## Finding the strain along [100] under uniaxial stress that gives Al3Ga3Sb2As3P (Cm) a target mean nearest-neighbour distance

For Al3Ga3Sb2As3P (Cm), find the strain along [100] under uniaxial stress that gives a mean nearest-neighbour distance of 2.4414 Å, within 0.0010 Å. Method PBEsol, program VASP 6.6.1. Settings other than -3, -1.5, 0, +1.5 and +3 % cannot be run.

At 0 % the result is 2.4486 Å. The result so far is too high, and stretching a crystal usually moves its atoms apart. -3 % is therefore next and gives 2.4326 Å. A straight line through the last two runs reaches the target near -1.4 %. The nearest available setting is -1.5 %, which gives 2.4409 Å. This lies within tolerance. No further runs are needed.